# Biaxial strain in the (001) plane required for a target band gap in Ag2GePbTe4 (Ama2)

Calculations with AM05 in SIESTA determine the biaxial strain in the (001) plane at which Ag2GePbTe4 (Ama2) has a band gap of 0.40 eV, to within 0.01 eV. The available settings are limited to -2.4, -1.6, -0.8 and 0 %.

Starting at −2.4 %, the calculation gives 0.34 eV. The first run used the setting at one end of the range, and its value came out too low. That leaves only the settings on one side, so −0.8 % is tried next. It gives 0.40 eV. The target was 0.40 eV. This result is within tolerance, and the search stops here.